# Adjusting strain along [110] under uniaxial stress to reach a chosen volume per atom in CdHg4S5 (I-4m2)

Task: set the strain along [110] under uniaxial stress so that the volume per atom of CdHg4S5 (I-4m2) is 26.887 Å³, within 0.010 Å³. Method: PET-OMat-S. Program: UPET. Runs are possible only at 0, +1.5, +3 and +4.5 %.

The first run, at +4.5 %, gives 27.008 Å³. The value so far is too high. Since stretching a crystal usually gives it more volume, the next setting is +1.5 %. It gives 26.884 Å³. The setting +1.5 % gives 26.884 Å³, which meets the target. The search used two runs. Interpolating between runs, the setting for exactly 26.887 Å³ is about +1.57 %.